# Worked example: searching crystals that contain silicon for a given minimum direct gap

Problem: which of 10 crystals that contain silicon has a minimum direct gap of 3.417 eV, within 0.200 eV? The minimum direct gap is calculated for one candidate at a time with LDA in Quantum ESPRESSO 7.5. The crystal structures used here had previously been relaxed with PBE. The candidates, with their known mean atomic mass, are:

| candidate | mean atomic mass (u) |
|---|---|
| HfSiO4 (P-4m2) | 45.1 |
| Hf2Si3C5 (R3m) | 50.1 |
| SiCO4 (C2) | 17.3 |
| SiO2 (P6_222) | 20.0 |
| ZrSiC2 (R3m) | 35.8 |
| SiC (zinc blende) | 20.0 |
| Si3Ge3N8 (C2) | 29.6 |
| Ga2SiGeO7 (Cm) | 32.0 |
| TiSiO4 (Pmma) | 23.3 |
| ZrSi5N8 (R-3m) | 24.6 |

Since earlier results for crystals that contain silicon show that a higher mean atomic mass mostly comes with a smaller minimum direct gap, the mean atomic mass serves as a guide.

Starting with ZrSiC2, the calculation gives a minimum direct gap of 0.977 eV. To bring the value up, the next candidate has a lower mean atomic mass: SiO2 (20.0 u). It returns 5.507 eV. By a straight line through the two latest results, the target lies near a mean atomic mass of 27.3 u. Trying Si3Ge3N8 (29.6 u) gives 2.830 eV. Drawing a straight line through the last two points suggests a mean atomic mass of roughly 27.5 u. We take ZrSi5N8, with 24.6 u, and obtain 1.455 eV. For ZrSi5N8, the outcome runs against the tendency, so mean atomic mass does not account for everything. The search goes on. As the value falls short of the target, the next candidate should have a lower mean atomic mass. This is TiSiO4, at 23.3 u, which gives 3.280 eV. With this crystal the search ends after five runs.